Calculations with PBEsol in Quantum ESPRESSO 7.5 were run to find the pressure that brought the elastic constant C12 of AlN (wurtzite) to 156 GPa within 1 GPa. Runs were possible only at 0, 1.5, 3, 4.5 and 6 GPa.

At 0 GPa, the initial run yielded 137 GPa. The initial setting was at one end of the range, and the result was too low. All remaining candidates lay on one side of it. The next run used 3 GPa and gave 150 GPa. A straight line through the last two runs reached the target at about 4.4 GPa. The nearest available setting was 4.5 GPa, which gave 156 GPa. The run at 4.5 GPa gave 156 GPa, which met the target of 156 GPa. In total, three runs were needed.